The task: among 12 crystals that contain gallium, find one with a band gap of 1.08 eV, give or take 0.05 eV. Each candidate is calculated separately with PBE0@PBE, using GPAW. Keep in mind that the geometries come from an earlier relaxation with r2SCAN+D3(BJ). We already know the mean atomic mass of every candidate, as listed below.

\begin{tabular}{lrr}
\hline
candidate & structure & mean atomic mass (u) \\
\hline
Ga4Te3S & Cm & 87 \\
Ga4Te3Se & P-6m2 & 93 \\
GaSe & R3m & 74 \\
Ga2Ge4O11 & P-1 & 36 \\
Ga2InTeSe2 & Cm & 90 \\
Ga4TeSe2S & Cm & 75 \\
Ga2SeS & R3m & 63 \\
Ga4Te3Se & P3m1 & 93 \\
GaInS2 & P6\_3mc & 62 \\
Ga4TeSe3 & Cm & 80 \\
Ga3In3TeSe5 & Cm & 90 \\
GaIn3Se4 & P3m1 & 91 \\
\hline
\end{tabular}

Among crystals that contain gallium, a higher mean atomic mass has mostly gone with a smaller band gap in earlier results, which tells us where to look.

Our first calculation is for Ga4TeSe2S, and it gives a band gap of 2.17 eV.

That's above the target. Next is Ga4Te3Se (P-6m2), whose mean atomic mass is higher at 93 u, and it gives 1.09 eV.

This crystal fits the target, and the search is done.